# A target bulk modulus among crystals of three elements

Among 9 crystals of three elements, we look for one whose bulk modulus is 154 GPa, to within 5 GPa. Each candidate is calculated in turn with PET-OMAD-S, using UPET. Earlier calculations give the mean nearest-neighbour distance of every candidate. These values are collected in the following table.

| candidate | structure | mean nearest-neighbour distance (Å) |
|---|---|---|
| GaIn4Sb5 | R3m | 2.77 |
| TiVC2 | P-6m2 | 2.03 |
| Ti4Al3Cu | I4/mmm | 2.77 |
| Zn3Al2Pt3 | R3m | 2.49 |
| ScCo2Si2 | I4/mmm | 2.35 |
| Mg8GePb3 | Pm-3m | 2.85 |
| NbCoSb | half-Heusler | 2.56 |
| LiAlCu2 | Heusler | 2.52 |
| Nb4Si3C | Pm-3m | 2.48 |

In earlier results for crystals of three elements, the crystals whose mean nearest-neighbour distance is larger mostly have a bulk modulus that is lower. This trend guides the choice. For Ti4Al3Cu, the first candidate, the calculation gives a bulk modulus of 118 GPa. Since the value is too low, the next candidate is NbCoSb, with a smaller mean nearest-neighbour distance of 2.56 Å. Its result is 154 GPa. This crystal is therefore the one we were looking for.